Finding the thickness of a film with (101) faces that gives ZnGa2S4 (I-42m) a chosen mean nearest-neighbour distance

For ZnGa2S4 (I-42m) we are looking for the thickness of a film with (101) faces that gives a mean nearest-neighbour distance of 2.245 Å, with a tolerance of 0.004 Å. The calculations use MACE-MPA-0 in MACE. Keep in mind that runs are possible only at 4.7, 9.3, 14 and 18.6 Å, and at no other setting.

First we try 18.6 Å. The result is 2.284 Å. Since the first run sat at one end of the range and its value was already too high, there is only one direction left to go. So we move to 9.3 Å, which gives 2.244 Å. This result is close enough to the target of 2.245 Å, which ends the search.